Searching among crystals of space group F-43m for a given Debye temperature

Which of 11 crystals of space group F-43m has a Debye temperature of 330.2 K, within 30.0 K? The Debye temperature is calculated with PET-OMAD-S in UPET, one candidate at a time. Earlier calculations give the volume per atom of each candidate:

```
candidate,volume per atom (Å³)
TaRuWMo,15.4
VAlRe2,14.0
AlAgPtRu,14.6
TiTaAlW,16.0
Si7GeC8,10.5
Si5CN8,7.7
Si7SnC8,11.0
MgAl4CdS8,19.0
Al2AsP,21.6
Si7PbC8,11.2
ZrSi4GeN8,9.4
```

Earlier results for crystals of space group F-43m show that those with a larger volume per atom mostly have lower values of Debye temperature. This guides the choice.

The first candidate is Si5CN8, with a Debye temperature of 1112.3 K. The value is too high, so TiTaAlW is tried next for its larger volume per atom of 16.0 Å³. It gives 257.4 K. Linear estimate from the last two results: a volume per atom of about 15.3 Å³. Next is TaRuWMo, nearest at 15.4 Å³, giving 346.7 K. That meets the target of 330.2 K, and the search stops after three runs.